### How to find the biaxial strain in the (001) plane that gives Sr2NiMoO6 (Fm-3m) a wanted strain normal to the plane

Using PET-OMat-S in UPET 0.3.1, we calculate the strain normal to the plane of Sr2NiMoO6 (Fm-3m) at several settings of the biaxial strain in the (001) plane, looking for the one that gives 1.810 % within 0.200 %. Runs are available at -2, -1, +1 and +2 % and at no other settings.

Starting at +2 %, the calculation returns -1.505 %.
A value that is too low can be corrected with some basic physics: a crystal that is stretched in a plane usually gets thinner across it. So we move to -1 %. This gives 0.813 %.
The straight line through our last two points crosses the target near -2.3 %. Running at -2 %, the closest setting, gives 1.690 %.
This lies within the tolerance, so we are done.

For reference, here are all the runs from this section, in the order they were carried out.

| strain (%) | normal strain (%) |
|---|---|
| 2 | -1.505 |
| -1 | 0.813 |
| -2 | 1.690 |